This search goes through 15 crystals that contain silicon to find one with a minimum direct gap of 0.733 eV, within 0.100 eV. The minimum direct gap is calculated with r2SCAN+rVV10 in the unnamed code, one candidate at a time.

From earlier calculations we already know the mean nearest-neighbour distance of each candidate. The table lists them.

| candidate | structure | mean nearest-neighbour distance (Å) |
|---|---|---|
| TiSi5C6 | P3m1 | 1.897 |
| Si6GeC7 | R3m | 1.889 |
| Si2N2O | Cmc2_1 | 1.662 |
| SiGeSn2O8 | Cmmm | 1.855 |
| SiSn2PbO8 | P2 | 1.901 |
| Hf2SiSnO8 | Cmm2 | 1.911 |
| Si2Ge | P3m1 | 2.371 |
| Cd2SiGeO6 | R3 | 1.887 |
| La2Si2O7 | Fd-3m | 1.954 |
| Si3SnO8 | P3m1 | 1.625 |
| Si5Ge | P3m1 | 2.358 |
| TiSiS4 | P-4m2 | 2.215 |
| Si2SnO6 | C222 | 1.644 |
| SiHCl2 | P2_1/c | 1.763 |
| Si2Ge | I-4m2 | 2.375 |

For crystals that contain silicon, earlier results show a common pattern: when the mean nearest-neighbour distance is larger, the minimum direct gap is mostly smaller. Let's use that to pick candidates. As a first try, TiSi5C6 gives 1.730 eV. That is too high, so next is a crystal with a larger mean nearest-neighbour distance: La2Si2O7, at 1.954 Å. It gives 4.899 eV. Here La2Si2O7 breaks the rule of thumb, since its result lies further from the target. This shows that mean nearest-neighbour distance is not everything, so we keep searching. Because the result is too high, we choose Si2Ge (I-4m2), whose mean nearest-neighbour distance of 2.375 Å is larger. Its result is 0.747 eV. That value is close enough to the target of 0.733 eV, and this crystal is the one the search was after. It took three runs.